Using VASP 6.6.1 and PBEsol, we search for the share of In replaced by Al at which GaIn3O6 (R3) reaches a density of 4.7 g/cm³ within 0.1 g/cm³. Calculations are available only at the following settings: 0, 33.3, 66.7 and 100 %.

Starting at 66.7 %, the calculation yields 5.7 g/cm³. This is too high. With one point we cannot tell which way to go, so a second run is made at 0 %. It gives 7.1 g/cm³.

The last step took us away from the target. At 100 %, on the other side, the result is 4.6 g/cm³. Here the result meets the target within the tolerance, and the search is complete after three runs.